# Finding the biaxial strain in the (100) plane that gives W4SeS7 (Cm) the wanted minimum direct gap

The question for this entry: at which biaxial strain in the (100) plane does the minimum direct gap of W4SeS7 (Cm) reach 1.50 eV, within 0.01 eV? We answer it with r2SCAN+D3(BJ) calculations in VASP. The setup allows runs at -3, -2, -1 and 0 % and at nothing in between.

We start at -1 % and get 1.63 eV. That is too high, and a single run does not tell us which way to go, so we make a second run at -2 %. It gives 1.56 eV. A straight line through the last two runs reaches the target at about -2.9 %. The nearest setting we can use is -3 %, and it gives 1.50 eV. This is within the tolerance, and the search is complete after three runs.